**Finding the biaxial strain in the (001) plane that gives NaPd3 (I4/mmm) a target density of states near the Fermi level**

The aim is to find the biaxial strain in the (001) plane at which NaPd3 (I4/mmm) has a density of states near the Fermi level of 1.29 states/eV per atom (tolerance 0.01 states/eV per atom). Calculations were run with LDA in VASP 6.6.1. The calculations use structures previously relaxed with a different method, PBEsol. The available settings are limited to 0, +1, +2 and +3 %.

Starting at 0 %, the value obtained is 1.15 states/eV per atom.

An undershoot at the very first run, which used the outermost setting, leaves a single direction open. Moving one step in that direction, to +1 %, gives 1.21 states/eV per atom.

From a linear estimate the target should lie at roughly +2.3 %. The run is made at +2 %, the closest available setting, and returns 1.25 states/eV per atom.

A straight line through the last two runs reaches the target at about +3.0 %. The nearest available setting is +3 %, which gives 1.29 states/eV per atom.

This meets the target within the tolerance, and the search finished after four runs.